The task was to find the share of Ti replaced by Zr that brought the mean nearest-neighbour distance of TiNiGe (half-Heusler) to 2.494 Å, within 0.005 Å. Calculations were done with LDA in CP2K. The available runs covered 0, 25, 50, 75 and 100 % and no other settings.

The first run, at 25 %, gave 2.404 Å. The result fell short of the target. To find the direction, a second run followed at 75 %, which gave 2.451 Å.

The last step went the right way but not far enough, so the next run was at 100 %. It gave 2.495 Å. This met the target of 2.494 Å within the tolerance after three runs in total. An interpolation between the runs placed exactly 2.494 Å at about 99.4 %.